With PBE+U in VASP 6.6.1, the formation energy of 14 crystals of space group P2/m is calculated in turn to find one within 0.070 eV/atom of -1.561 eV/atom. Each candidate comes with a known mean atomic mass, listed below.

```
candidate    mean atomic mass (u)
Gd5In2Bi6                     175
Eu2Ag7Rh3                     114
Rb5GdMo4O16                    47
GdNiSi3                        60
Ba2Fe3O5                       52
Na3TiFe3O8                     27
Na5Ni9O16                      30
Ba4CrPb3O12                    71
Gd4In5Co2                     120
Na4Cr3CoO8                     27
Na4Mn7CoO16                    28
EuGa2P2                        71
Li3Ni3SiO8                     24
Mn4PtO5                        49
```

In earlier results for crystals of space group P2/m, mean atomic mass and formation energy mostly rise together, a higher mean atomic mass coming with a higher formation energy. The next candidate is chosen accordingly.

The search starts with Rb5GdMo4O16: -2.413 eV/atom. That is too low, so a crystal with a higher mean atomic mass comes next: Eu2Ag7Rh3, with 114 u. It gives -0.097 eV/atom. The value is too high, so Mn4PtO5 is tried next for its lower mean atomic mass of 49 u. It gives -1.525 eV/atom. The search therefore ends here with the crystal sought.